# Finding the share of Ba replaced by Sr at which Ba3Zr2SnO9 (Cmmm) reaches a wanted band gap

For Ba3Zr2SnO9 (Cmmm), we ask which share of Ba replaced by Sr gives a band gap of 3.832 eV, with a tolerance of 0.010 eV, and answer it with PW91 runs in VASP 6.6.1. Structural relaxation was done separately, with r2SCAN. Runs can be performed at 0, 33.3, 66.7 and 100 %, but not at any intermediate setting.

Starting at 0 %, we obtain 3.691 eV.
Our first choice was an extreme setting, and its result was too low. All remaining candidates therefore lie on one side, and 66.7 % comes next, with a result of 3.801 eV.
A straight line through the last two runs reaches the target at about 85 %. The nearest available setting, 100 %, gives 3.875 eV.
Between the neighbouring settings 66.7 % and 100 % the result passes through 3.832 eV, yet neither run falls within the tolerance. Of the two, 66.7 % is closer, giving 3.801 eV. Interpolating linearly, we expect the target at roughly 81 %.